Runs with PBE in GPAW 26.7.0 determine the biaxial strain in its plane at which VSbC2 (single layer) has a band gap of 0.56 eV, within 0.01 eV. Only the settings -1.2, 0, +1.2 and +2.4 % are available for this search.

The search begins at −1.2 %, which yields 0.63 eV.

The first result, from a setting at the end of the range, lies above the target. The remaining settings all lie on one side, and the search picks +1.2 % from them. This run returns 0.56 eV. This result is close enough to 0.56 eV, and the search ends after two runs.